Finding the biaxial strain in the (001) plane that gives Sc5AlIn2N8 (P2) a chosen mean nearest-neighbour distance

Goal: find the biaxial strain in the (001) plane at which the mean nearest-neighbour distance of Sc5AlIn2N8 (P2) equals 2.1684 Å to within 0.0010 Å. Method: PBEsol calculations in VASP 6.6.1. Runs can be done at -2.25, -1.5, -0.75 and 0 %, and at no other setting.

The first run, at 0 %, gives 2.1770 Å.

The next run uses −1.5 % and gives 2.1604 Å. This choice follows from two facts: the value so far is too high, and stretching a crystal usually moves its atoms apart.

A linear estimate from the last two runs puts the target near −0.78 %. We use the closest available setting, −0.75 %. It gives 2.1688 Å.

This is within the tolerance, so the search ends.